At which biaxial strain in the (001) plane does the band gap of ZrHfO4 (P2_1) come to 3.91 eV, within 0.01 eV? Calculations with PBEsol in VASP are used to answer this. Runs are possible at -1.2, 0, +1.2 and +2.4 % only, so the answer has to be one of these settings.

The first run, at 0 %, gives 4.01 eV.

A second run at +1.2 % is needed, because the value is too high and one point alone does not show the direction. It gives 3.91 eV. With 3.91 eV at +1.2 %, the target is met after two runs.